## Search for a specified band gap among crystals that contain cadmium

The objective is to find, among 10 crystals that contain cadmium, a crystal whose band gap is 3.586 eV within 0.030 eV. Each candidate is calculated separately with PBEsol in GPAW. Values of the mean nearest-neighbour distance from earlier calculations are available for all candidates and are tabulated below.

```
candidate	structure	mean nearest-neighbour distance (Å)
In2CdGeBi4	I-42m	2.80
CdSn3TeS3	Pmm2	2.78
Cd3Au9SnPb2	R3	2.78
In2CdSiAs4	I-42m	2.47
MgCd3O4	P-4m2	2.11
MgHf2CdO6	R3	2.06
Cd2SeS	I-42d	2.55
Cd4S3O	P-43m	2.33
MgCdGe	I-4m2	2.79
CdSnS2	P4/mmm	2.77
```

Earlier results for crystals that contain cadmium show that those with a larger mean nearest-neighbour distance mostly have a smaller band gap. This guides the choice of the next candidate. Starting with MgCdGe, the calculation yields a band gap of 0.000 eV. With the result too low, a candidate with a smaller mean nearest-neighbour distance is selected, namely MgCd3O4 at 2.11 Å. It yields 0.157 eV. To raise the result, the next crystal has a smaller mean nearest-neighbour distance: MgHf2CdO6, at 2.06 Å. Its calculation gives 3.582 eV. This crystal meets the target of 3.586 eV within the tolerance and is the one sought.